Which of 13 films with (110) faces has a work function of 5.112 eV, within 0.070 eV? I calculated the work function for one candidate at a time, using PBEsol in GPAW. Below is the mean nearest-neighbour distance of each candidate, taken from earlier calculations.

```
candidate        crystal structure                     film  mean nearest-neighbour distance (Å)
Fe(110)                          –  14 Å, Fe at the surface                               2.4201
HfAl(110)                     Cmcm                   12.3 Å                               2.7212
Pd(110)                        fcc                    5.5 Å                               2.6798
GaFe2Co3(110)               P4/mmm                    6.0 Å                               2.3900
MoB4(110)                     Immm                    7.6 Å                               1.8229
AlWAs(110)                    I4mm                    9.3 Å                               2.5913
AlGaNiRu(110)                 P4mm                    8.4 Å                               2.4819
Li3Ag2(110)                 P4/mmm                    4.5 Å                               2.7230
WSi2(110)                   I4/mmm                   11.3 Å                               2.5375
NiRu2Si2Ge(110)             P4/mmm                    6.3 Å                               2.4476
IrRu(110)                   P4/mmm                   11.4 Å                               2.6079
TaAl(110)                   P4/mmm                    7.9 Å                               2.7736
HfAlRu2(110)                     –   9 Å, Al at the surface                               2.6164
```

Among films with (110) faces, a larger mean nearest-neighbour distance has mostly gone with a smaller work function in earlier results. That guided the choice here.

1. First candidate: GaFe2Co3(110), giving 4.927 eV.
2. Since the value is too low, the next choice is MoB4(110), whose mean nearest-neighbour distance is smaller at 1.8229 Å. The result is 5.100 eV.

So this crystal is the one that was wanted, and no further candidates need to be checked.